The task is to find, among 11 crystals that contain cobalt, a crystal whose maximum zone-centre phonon frequency without LO shift is 239.1 cm⁻¹ within 10.0 cm⁻¹. Each candidate is computed in turn with PET-OMat-S in UPET. We start from the mean atomic mass, which is known for all candidates:

```
candidate     structure  mean atomic mass (u)
TiAl2Co             R3m                    40
Hf3Co4Ni2Si6       C2/m                    70
Co2NiPt3          P-3m1                   127
TiAlCoRh           P4mm                    59
Co3PtSi4           P4mm                    61
CoNiC4             R-3m                    28
MnInFeCo          F-43m                    71
Mn3Ga2Co3N2        Pmmm                    51
Fe2Co3Ge          P-3m1                    60
NbAlCoNi           P4mm                    59
Ti3NbCo12          Cmmm                    59
```

Among crystals that contain cobalt, earlier results show that the maximum zone-centre phonon frequency without LO shift is mostly lower where the mean atomic mass is higher. This rule guides the search.

Starting with Co3PtSi4, the calculation gives a maximum zone-centre phonon frequency without LO shift of 395.6 cm⁻¹. To bring the result down, the search picks a crystal with a higher mean atomic mass: MnInFeCo (71 u). It gives 238.8 cm⁻¹. This is the crystal we were looking for, so the search ends.